# Search over biaxial strain in the (001) plane for a target minimum direct gap in Zr3TiO8 (I-42m)

Using VASP with PBE, we look for the biaxial strain in the (001) plane at which the minimum direct gap of Zr3TiO8 (I-42m) comes to 3.28 eV, to within 0.01 eV. Runs are possible only at -1, 0, +1 and +2 %.

At −1 %, the first run gives 3.53 eV. Starting from an extreme setting gave a value that was too high. That leaves settings on one side only, and 0 % comes next, with a result of 3.46 eV. A straight line through the last two runs reaches the target at about +2.6 %. The nearest available setting, +2 %, gives 3.29 eV. This falls within the tolerance, so the search for 3.28 eV ends with three runs.